The goal is a lattice parameter c of 30.289 Å for Mg2ZnCdO4 (R3m), within 0.010 Å. We vary the pressure and calculate each setting with WC in SIESTA 5.4.2. The workflow accepts only 0, 1.5, 3 and 4.5 GPa as settings, so the answer has to come from this list.

The first run, at 0 GPa, gives 30.531 Å. With the value too high, we turn to 3 GPa, because pressure usually shortens the lattice parameters. This run gives 30.367 Å.

A straight line through the last two runs reaches the target at about 4.4 GPa. The nearest available setting is 4.5 GPa, which gives 30.289 Å. That is close enough to the target of 30.289 Å, and the search ends.